We sought the pressure at which the band gap of BeS (zinc blende) reached 3.08 eV to within 0.01 eV, using PBE calculations in the unnamed plane-wave code. Only the settings -2, -1, 0, 0.3, 0.7, 1.5, 3, 5, 7.5 and 10 GPa were accessible to the calculations.

At 0.3 GPa, the first result was 3.14 eV.

The value was above the target, and the direction was not yet known, so we tried 3 GPa next. This gave 3.08 eV.

This was within the tolerance, and the search ended after two runs.